Here, PET-MAD-S 1.6 calculations in UPET locate the strain along [001] under uniaxial stress that gives GaInAu2O4 (C2/m) a volume per atom of 13.24 Å³ to within 0.01 Å³. Runs are possible at -3, -2, -1 and 0 % only.

The initial setting is -1 %, and the result is 13.30 Å³.

So far the result is too high, and stretching a crystal usually gives it more volume. The next run therefore uses -3 % and yields 13.18 Å³.

A straight line through the two latest results meets the target near -2.0 %. The closest available setting is -2 %, which gives 13.24 Å³.

This lies within the tolerance, so the search stops here.